Which of the crystals that contain tantalum has the wanted transverse speed of sound

The question was which of these 13 crystals that contain tantalum has a transverse speed of sound of 2.618 km/s, give or take 0.060 km/s. I ran the candidates one by one with MACE-MPA-0 in MACE 0.3.16.

From earlier calculations, the candidates have the following volumes per atom.

<table>
<tr><th>candidate</th><th>structure</th><th>volume per atom (Å³)</th></tr>
<tr><td>TaMoN2</td><td>Imm2</td><td>10.538</td></tr>
<tr><td>TaMo2</td><td>CdI2 type</td><td>16.442</td></tr>
<tr><td>Ta3B2C</td><td>Amm2</td><td>11.899</td></tr>
<tr><td>MgHfTa2O8</td><td>P2</td><td>11.909</td></tr>
<tr><td>Ta2P3</td><td>P-6m2</td><td>16.502</td></tr>
<tr><td>ZrTi2TaN4</td><td>P4mm</td><td>10.696</td></tr>
<tr><td>HfTiTa4Nb4C10</td><td>P2/m</td><td>11.306</td></tr>
<tr><td>HfTa4C5</td><td>Immm</td><td>11.380</td></tr>
<tr><td>TaNbW4</td><td>Cmmm</td><td>16.743</td></tr>
<tr><td>Ti2TaAlW4</td><td>P4/mmm</td><td>16.049</td></tr>
<tr><td>TiTaSi2Ge2</td><td>F222</td><td>15.225</td></tr>
<tr><td>Ta6C5</td><td>C2/m</td><td>11.948</td></tr>
<tr><td>Ta3Nb3As2P4</td><td>Cm</td><td>16.163</td></tr>
</table>

The choice follows a trend seen for crystals that contain tantalum: where the volume per atom is larger, the transverse speed of sound is mostly lower. First up was TaMoN2. The result was 3.645 km/s. The value was too high, so the next candidate needed a larger volume per atom. TiTaSi2Ge2 has 15.225 Å³. Its result was 3.883 km/s. With TiTaSi2Ge2 the result moved the wrong way. So volume per atom isn't the only factor. I continued from there. To bring the value down toward the target, we try TaNbW4, with a larger volume per atom of 16.743 Å³. The result is 2.624 km/s. That matches 2.618 km/s within the tolerance. This is the one. It took three runs.